## Looking through crystals of space group R-3m that contain nickel for the right density

Which of these 11 crystals of space group R-3m that contain nickel has a density of 9.40 g/cm³, within 0.20 g/cm³? We calculate the density one candidate at a time with MACE-MPA-0 in MACE 0.3.16. Each candidate's mean atomic mass is known in advance, and the list is below.

```
candidate   mean atomic mass (u)
CoNiSi4                     38.3
ZrNiSi4                     43.7
TiNiSi4                     36.5
Nb2CoNiSi2                  59.9
Ni3Sn2S2                    68.2
ZnNiSe2                     70.5
Ta2Al3Ni                    83.6
HfNiSi4                     58.3
NiPtSi4                     61.0
NiCu5                       62.7
NiMo                        77.3
```

Previous calculations on crystals of space group R-3m that contain nickel show a pattern: where the mean atomic mass is higher, the density is mostly higher as well. This steers our choice. First up is HfNiSi4, with a density of 6.23 g/cm³. Since we fell short, the next candidate is Ta2Al3Ni, whose mean atomic mass is higher at 83.6 u. It comes out at 9.38 g/cm³. This is the one we were looking for, found after two runs.